**Finding a crystal with the wanted volume per atom among crystals that contain antimony**

Among 11 crystals that contain antimony, I wanted one with a volume per atom of 29.50 Å³, to within 0.80 Å³. The volume per atom was calculated with PBE in VASP 6.6.1 for one candidate at a time. I had the mean atomic mass for every candidate beforehand. Here it is:

| candidate | mean atomic mass (u) |
|---|---|
| ScSbTe3 (P6/mmm) | 109.9 |
| AlGa3Sb4 (I-42m) | 90.4 |
| Ga4SbN3 (Pmm2) | 55.3 |
| Si2Sb2Se (P-3m1) | 75.7 |
| AlGa3Sb2 (P6/mmm) | 79.9 |
| Fe2Sb (Pn-3m) | 77.8 |
| ScBSbP3 (P-6m2) | 45.1 |
| Sc2GaSbAs2 (P4mm) | 71.9 |
| Sb2Se5 (P-3m1) | 91.2 |
| ReSb2 (P4/mmm) | 143.2 |
| AlGeSbH2 (R3m) | 44.7 |

I chose the next candidate using a trend from earlier results for crystals that contain antimony: where the mean atomic mass is higher, the volume per atom is mostly larger as well.

The first candidate is Sc2GaSbAs2, and its volume per atom comes out as 22.79 Å³. Below the target, so I went to a higher mean atomic mass. Sb2Se5 (91.2 u) gives 29.68 Å³. That is close enough to 29.50 Å³, so the search ends with this crystal.